The aim is to find the thickness of a film with (11-20) faces at which the band gap of CdHgTeSe (P3m1) reaches 1.0 eV, within 0.1 eV. This is determined by calculations with PBEsol+D3(BJ) in SIESTA. The crystal structures used here had previously been relaxed with PBE. Of all conceivable settings, runs are possible only at 4.5, 6.8, 9.1 and 11.4 Å.

The first run, at 4.5 Å, gave 2.1 eV.

A value that was too high was obtained with the first run, which used an extreme setting. Settings on one side only are left to be tried. 9.1 Å was run next and yielded 1.3 eV.

The change was in the right direction but insufficient, and 11.4 Å was therefore tried next, yielding 1.0 eV.

The target of 1.0 eV is thereby met within the tolerance, and the search was stopped.